For MnSi (P2_13), the biaxial strain in the (001) plane is sought at which the volume per atom equals 11.175 Å³ to within 0.020 Å³. The runs are done with PET-OMat-S in UPET 0.3.1. Runs are available only at -2.25, -1.5, -0.75 and 0 %.

The run at 0 % comes first and gives 11.558 Å³. So far the value was too high. The next setting, -0.75 %, lies on the side indicated by the fact that stretching a crystal usually gives it more volume. Its result was 11.424 Å³. A linear estimate from the last two results puts the target near -2.14 %. The closest setting is -2.25 %, which gives 11.175 Å³. This meets the target of 11.175 Å³ within the tolerance, and the search stops after three runs.